## Selecting from crystals that contain indium by volume per atom

Using PET-MAD-S 1.6+D3(BJ) in UPET, the volume per atom is calculated candidate by candidate until one of the 15 crystals that contain indium comes within 0.70 Å³ of 30.00 Å³. The following table lists the known mean atomic mass of each candidate.

| candidate | mean atomic mass (u) |
|---|---|
| GaIn3Se4 (P3m1) | 91 |
| InTeCl (P6_3mc) | 93 |
| Ga2In3Sb5 (Cm) | 109 |
| ScInN2 (R3m) | 47 |
| In3AuP2Te2 (P-4m2) | 107 |
| ScInN2 (R-3m) | 47 |
| AlIn4Sb5 (Imm2) | 110 |
| AlIn3SbAsP2 (Pmm2) | 79 |
| Al5In3As2P6 (C2) | 51 |
| Ga2In2SbAsP2 (Pm) | 78 |
| AlGaIn2S6 (P-6m2) | 52 |
| AlGaIn2As4 (Cm) | 78 |
| Ga2In4Se5S (Cm) | 85 |
| In6Sb2As3P (Pmm2) | 99 |
| In5Sb2P3 (R3m) | 91 |

Within crystals that contain indium, earlier results point to a larger volume per atom for those with a higher mean atomic mass, in most cases. This serves as a guide in the search. The search begins with In5Sb2P3, which gives 28.71 Å³. Too low. The search turns to InTeCl, whose mean atomic mass of 93 u is higher, and finds 30.33 Å³. Here the search is complete. This is the crystal that matches 30.00 Å³.